The search is for a crystal among 13 point defects in crystals that contain indium whose substitution energy is 1.36 eV, within 0.20 eV. Candidates are calculated one at a time with HSE06 in the unnamed plane-wave code.

The distance to the site's neighbours of every candidate is known from previous calculations and is collected in the following table.

```
candidate    crystal structure                      defect  mean distance to neighbours (Å)
In2S3                     R-3c  Ag-doped, cell of 40 atoms                             2.60
Ca3InO                   Pm-3m  Cd-doped, cell of 35 atoms                             2.91
InTe                 rock salt  Al-doped, cell of 32 atoms                             2.91
InAg2BSe4                  I-4  Ti-doped, cell of 32 atoms                             2.49
Zr3InN2               P6_3/mmc   C-doped, cell of 36 atoms                             2.28
GaInCuAgSe4                I-4  Zn-doped, cell of 32 atoms                             2.50
Ba2In2O5                  Ima2  Zn-doped, cell of 36 atoms                             2.19
Ga3InP4                   Amm2  Cd-doped, cell of 32 atoms                             2.50
Zr2InN                P6_3/mmc   C-doped, cell of 32 atoms                             2.27
Na3InP2O8                 C2/m   N-doped, cell of 42 atoms                             1.65
Nb3In                    Pm-3n  Ge-doped, cell of 32 atoms                             2.85
InCuTe2                  I-42d  Zn-doped, cell of 32 atoms                             2.68
In8As5N3                 I-4m2  Sb-doped, cell of 32 atoms                             2.70
```

Previous results for point defects in crystals that contain indium show distance to the site's neighbours and substitution energy mostly moving in opposite directions, those with a larger distance to the site's neighbours having a lower substitution energy. This guides the selection.

For Al-doped InTe, the first candidate, the calculated substitution energy is 0.18 eV.

The value falls short of the target, so the search moves to a smaller distance to the site's neighbours, taking Zn-doped InCuTe2 (2.68 Å). Its result is 0.65 eV.

A linear estimate from the last two results places the target near a distance to the site's neighbours of 2.33 Å. The closest remaining candidate is C-doped Zr3InN2, at 2.28 Å, which yields 1.35 eV.

This crystal is therefore the one sought, and the search ends.